## Dependence of the volume per atom of Ag3Sn (Pmmn) on strain along [010] under uniaxial stress

Calculations with the unnamed code at the r2SCAN+SOC level are used to find the strain along [010] under uniaxial stress at which Ag3Sn (Pmmn) has a volume per atom of 18.88 Å³ ± 0.01 Å³. No runs are provided outside the set -1.5, -0.75, 0, +0.75 and +1.5 %.

Starting value: 18.80 Å³ at 0 %. +1.5 % is chosen next. The value so far is too low, and stretching a crystal usually gives it more volume. The run with +1.5 % gives 18.88 Å³. This is within the tolerance, and the search ends.